Finding a target band gap among crystals of space group I4_1md

The task is to find which of 10 crystals of space group I4_1md has a band gap of 2.5 eV, within 0.1 eV. We calculate the band gap one candidate at a time with WC in SIESTA.

Earlier calculations give the volume per atom of each candidate, as listed below.

```
candidate  volume per atom (Å³)
LaNiSi                     19.7
TiSiO4                      9.1
TiMoN                      11.9
TaAs                       17.3
SiGeO4                      8.8
NbP                        15.7
TaAlO4                     10.3
GeSnO4                     11.2
NbAs                       17.5
NbNO                       13.1
```

Within crystals of space group I4_1md, a larger volume per atom mostly means a smaller band gap, as earlier results show. This trend steers the selection.

The first calculation, for NbAs, returns a band gap of 0.0 eV. Below target. Next comes SiGeO4, with a smaller volume per atom (8.8 Å³), and the result is 2.5 eV. That result matches the target within the tolerance, and this crystal is the one the search looks for.